Which of the crystals that contain carbon has the wanted mean nearest-neighbour distance

I search 11 crystals that contain carbon for a mean nearest-neighbour distance of 2.153 Å, within 0.020 Å. Each candidate gets its own PET-OMat-S calculation in UPET. Here is the known mean atomic mass of every candidate.

| candidate | mean atomic mass (u) |
|---|---|
| ZrSi2C3 (I-4m2) | 31 |
| Si3Ge2C (Cm) | 40 |
| Zr2InC (P6_3/mmc) | 77 |
| Zr5C2N3 (C2/m) | 52 |
| TaNbC2 (Cm) | 74 |
| Lu6AlGaC2 (P4/mmm) | 117 |
| VGeSnC (P3m1) | 64 |
| Si3Ge3Pb2C2 (R3m) | 74 |
| HfNb4C3 (P6_3/mmc) | 73 |
| Ta3Nb3P2C4 (R32) | 78 |
| Si2GeC (Cm) | 35 |

I let earlier results for crystals that contain carbon guide the choice. In those, the mean nearest-neighbour distance is mostly larger where the mean atomic mass is higher. I start with Lu6AlGaC2, which gives 2.559 Å. The value is too high. Next is VGeSnC, with a lower mean atomic mass of 64 u, and it gives 2.140 Å. This lies within the tolerance, so the search ends with this crystal after two runs.